For Mg2C (antifluorite), the thickness of a film with (110) faces is varied until the surface energy is within 0.009 J/m² of 1.315 J/m². All runs use r2SCAN in the unnamed plane-wave code. Calculations are available only at 3.8, 7.7, 11.5 and 15.3 Å.

The first run, at 15.3 Å, gives 1.496 J/m².

Result of the first run, at an extreme setting: too high. Settings on one side are therefore excluded, and 7.7 Å is run next. It gives 1.472 J/m².

Continuing in the same direction, the run at 3.8 Å gives 1.311 J/m².

This value meets the target within the tolerance, and the search is finished after three runs.